The task is to determine the pressure that brings the Debye temperature of TlBiS2 (R-3m) to 204 K, allowing a deviation of 1 K. Each run is a PET-OMAD-S calculation in UPET 0.3.1. Consider only 0, 2, 4 and 6 GPa, since runs at any other setting are not possible here.

The first run, at 0 GPa, gives 189 K.

The first value is too low, and it was obtained at an end of the range. Only one direction is left. Setting 4 GPa gives 205 K.

The value is accepted. In total, two runs were made.

An interpolation between the calculated points places an exact 204 K at roughly 3.75 GPa.